# Which of the crystals of space group I4/mmm meets a target Debye temperature

The aim is to find, among 12 crystals of space group I4/mmm, one with a Debye temperature of 364 K, within 20 K. Candidates are calculated one by one with PBEsol in the unnamed code. For each candidate, the mean nearest-neighbour distance from earlier calculations is as follows:

```
candidate  mean nearest-neighbour distance (Å)
Fe2Ni5Pd                                2.5118
AgRu3                                   2.6701
Ba3In2O6                                2.2396
YAl4N5                                  1.9768
KAgO                                    2.2441
Ba3Ga2O6                                2.1472
TaV6                                    2.5817
TiW2                                    2.6981
ZrRu2Si2                                2.4840
Al3InN4                                 2.0455
Ru8W                                    2.6608
NbMo2N3                                 2.1225
```

Within crystals of space group I4/mmm, earlier results indicate that the Debye temperature is mostly lower where the mean nearest-neighbour distance is larger. This guides which candidate comes next. The first run, on Ba3In2O6, yields 314 K. Below the target. Next is Ba3Ga2O6, whose mean nearest-neighbour distance is smaller at 2.1472 Å, giving 368 K. After two runs, Ba3Ga2O6 gives 368 K, meeting the target.